**Dependence of the mean nearest-neighbour distance of In2TeS (Ima2) on the biaxial strain in the (001) plane**

The question here is which biaxial strain in the (001) plane gives In2TeS (Ima2) a mean nearest-neighbour distance of 2.8261 Å, within 0.0004 Å. It is answered by a series of PET-OMat-S calculations in UPET 0.3.1. Calculations are available only at the settings -1.2, 0, +1.2 and +2.4 %.

A first calculation at 0 % gives a value of 2.8251 Å. This is too low. A single run does not show which way the setting should move, so a second run is made at -1.2 %. It gives 2.8262 Å.

Since this value is within the tolerance of the target value, no further runs are needed. If the results are interpolated, the setting that gives exactly 2.8261 Å is about -1.09 %.